Choosing the pressure that gives Ga2TeSe (P3m1) a wanted mean nearest-neighbour distance

The question is at which pressure the mean nearest-neighbour distance of Ga2TeSe (P3m1) reaches 2.4912 Å, within 0.0040 Å. Calculations with PBE+D3(BJ) in GPAW answer it. The only settings that can be computed are 0, 2, 4, 6 and 8 GPa.

The first setting tried is 8 GPa. The calculation gives 2.4396 Å. At this point the value is too low. The relevant fact is that pressure usually brings the atoms closer together. This points to 6 GPa as the next setting. The run gives 2.4556 Å. The last two runs define a straight line. That line meets the target at about 1.5 GPa. The next run is at the nearest available setting, 2 GPa, and gives 2.4934 Å. The search is complete. At 2 GPa the result is 2.4934 Å, close enough to 2.4912 Å.